### Searching crystals that contain tellurium for a wanted longitudinal speed of sound

This section looks for a crystal among 11 crystals that contain tellurium whose longitudinal speed of sound is 3.882 km/s, give or take 0.050 km/s. Candidates are calculated one by one with r2SCAN in the unnamed code.

The table below summarizes what earlier calculations give for the volume per atom of each candidate.

```
candidate,structure,volume per atom (Å³)
Cu2HgGeTeSeS2,Cm,22.81
CdTe,wurtzite,35.29
MgTe,zinc blende,33.78
MgGaInTe4,I-4,34.13
ThSbTe,P4/nmm,30.27
AlGa2Cd3Bi3Te3,Cm,33.60
K2AlInTe4,I-42m,34.04
ZnTe2O5,Pbcn,14.65
Mg3TeSeS,P3m1,27.34
ZnTe,R3m,28.58
Cd3TeSeS,P3m1,29.65
```

The choice is guided by earlier results for crystals that contain tellurium: those whose volume per atom is larger mostly have a longitudinal speed of sound that is lower. The search opens with Cu2HgGeTeSeS2, and its longitudinal speed of sound is 3.958 km/s. That is too high, so we turn to a crystal with a larger volume per atom: Mg3TeSeS, whose volume per atom is 27.34 Å³. It gives 4.670 km/s. Against the rule of thumb, the result for Mg3TeSeS moved away from the target, so the volume per atom is clearly not all that counts. The search continues. Since the result is above the target, the next candidate should have a larger volume per atom. We pick CdTe (35.29 Å³), which gives 3.215 km/s. A linear estimate from the last two results points to a volume per atom near 31.65 Å³. The nearest remaining candidate is ThSbTe, at 30.27 Å³, which yields 3.703 km/s. From a linear estimate based on the last two results, the target lies at a volume per atom of about 28.43 Å³. Among those left, ZnTe is nearest (28.58 Å³) and gives 3.844 km/s. It therefore matches the target of 3.882 km/s, and the search is complete.